Using r2SCAN in VASP 6.6.1, we calculate the band gap of 12 crystals that contain magnesium one by one until a value of 2.6 eV, within 0.1 eV, is found. As a starting point, earlier calculations supply the formation energy of each candidate, summarised below.

```
candidate            formation energy (eV/atom)
Mg2ZnCdSe2S2 (C2/m)                      −1.075
MgZn3Cl8 (P1)                            −1.532
MgZn2Se3 (P3m1)                          −1.041
Mg2Sb2O7 (C2/m)                          −2.039
MgZrN2 (P3m1)                            −1.570
Mg4Cd3O7 (C2/m)                          −2.181
MgHg2O3 (P3m1)                           −1.074
LiMg2Ag3 (P-3m1)                         −0.202
LaMg2 (cubic Laves)                      −0.156
MgGeSbAs (Ama2)                          −0.168
Mg3ZnO4 (P3m1)                           −2.594
Mg3Bi (Cu3Au type)                       −0.111
```

Earlier results for crystals that contain magnesium show that those with a higher formation energy mostly have a smaller band gap. We use this to guide the choice among the candidates.

For MgHg2O3, the first candidate, the calculation yields 0.0 eV.

Since the value is too low, we choose Mg4Cd3O7, which has a lower formation energy of −2.181 eV/atom. The calculation yields 1.6 eV.

Too low. Following the rule of thumb, we move to a lower formation energy and calculate Mg3ZnO4 (−2.594 eV/atom), which gives 2.7 eV.

This is close enough to the target of 2.6 eV, so this is the crystal we set out to find.